Search over share of Mo replaced by Ag for a target density of states near the Fermi level of NbWMo (P3m1)

The task was to determine at which share of Mo replaced by Ag NbWMo (P3m1) has a density of states near the Fermi level of 0.723 states/eV per atom to within 0.010 states/eV per atom. I answered it with vdW-DF runs in SIESTA 5.4.2. All structures used here had first been relaxed with r2SCAN. I can only run calculations at the following settings: 0, 11.11, 16.67 and 25 %.

At 16.67 %, the first result was 0.676 states/eV per atom. The value is below the target. To find the direction, I tried 0 %, which gave 0.524 states/eV per atom.

The linear estimate from the two latest runs is 21.8 %. Taking the nearest setting, 25 %, I obtained 0.728 states/eV per atom. The result lies within the tolerance of the target, so no further runs are needed.